The question was at which strain along [0001] under uniaxial stress the uniaxial stress of Co3Rh (P-6m2) reaches 2.1 GPa, within 0.2 GPa. We answered it with CHGNet 0.3.0 calculations in the chgnet package. Runs were only possible at -1, -0.5, +0.5 and +1 %.

The first run, at +0.5 %, gave 1.2 GPa. Because more stretching needs more tensile stress and the last result was too low, the next setting followed directly: +1 %. Its run gave 2.2 GPa.

It lay within the tolerance, and the search stopped there. Exactly 2.1 GPa would lie at about +0.950 %, interpolated between the runs.